# How the share of Ti replaced by Zr can be chosen to give TiO2 (I4_1/amd) a required density

The task is to find the share of Ti replaced by Zr at which TiO2 (I4_1/amd) has a density of 4.06 g/cm³, allowing a deviation of 0.04 g/cm³. To do so, we perform calculations with PBE in the unnamed code. In the present case, a calculation can be run at 0, 25, 50, 75 and 100 % only.

A first calculation is made at 0 %. The result is 3.79 g/cm³. With the first run at an end of the range and its result too low, the remaining candidates lie on one side. 50 % is run next and gives 4.29 g/cm³. If we draw a straight line through the last two runs, it meets the target at roughly 27 %. We therefore take the nearest available setting, 25 %, and obtain 4.05 g/cm³. This is within the tolerance of the target, so the search ends here after three runs.